At which biaxial strain in the (001) plane does the strain normal to the plane of Cs2AlGaS4 (C2) come to 0.86 %, within 0.09 %? This was determined from r2SCAN calculations in GPAW 26.7.0. Only the settings -2.4, -1.2, +1.2 and +2.4 % are accessible in the present set of runs.

Our initial setting of −1.2 % gives 0.44 %. At this stage the result was too low. It is known that a crystal that is stretched in a plane usually gets thinner across it, so −2.4 % was chosen next, giving 0.90 %. No further settings were tried, as this value falls within the tolerance. The search thus required two runs. Exactly 0.86 % would follow at approximately −2.30 %, as interpolated between the runs.